Finding the share of In replaced by Ga at which AlIn3SbP3 (Cm) reaches the wanted lattice parameter b

To see where the lattice parameter b of AlIn3SbP3 (Cm) comes to 4.15 Å within 0.01 Å, I varied the share of In replaced by Ga and calculated each case with PBEsol in VASP 6.6.1. Any run I do has to be at one of 0, 16.7, 66.7, 83.3 and 100 %, as no other settings are possible.

I started at 83.3 % and got 4.00 Å.

This was too low. To see which way the value moves, I ran 66.7 % as well and got 4.03 Å.

A straight line through the last two runs reaches the target at about 0 %. The nearest setting I could use was 0 %, and it gave 4.19 Å.

A linear estimate from the two latest runs gives about 17 %. The nearest available setting is 16.7 %, and there the result was 4.14 Å.

That falls within the tolerance, so I did not need further runs. It took four runs in all.